## The lattice parameter c of GeSnTeS (P4/mmm) as a function of the pressure

To find the pressure for which the lattice parameter c of GeSnTeS (P4/mmm) equals 5.83 Å within 0.01 Å, we run a series of r2SCAN calculations in GPAW. The choice is restricted to the settings 0, 2, 4 and 6 GPa, since runs are possible at these values only.

The search begins at 6 GPa, with a result of 5.66 Å. So far the value is too low. Since pressure usually shortens the lattice parameters, the next run moves to the side that this points to, with 2 GPa, and gives 5.76 Å. From a linear estimate based on the last two runs, the target lies at about -0.8 GPa. Running at 0 GPa, the nearest available setting, yields 5.82 Å. With the result inside the tolerance around the target of 5.83 Å, the search is complete.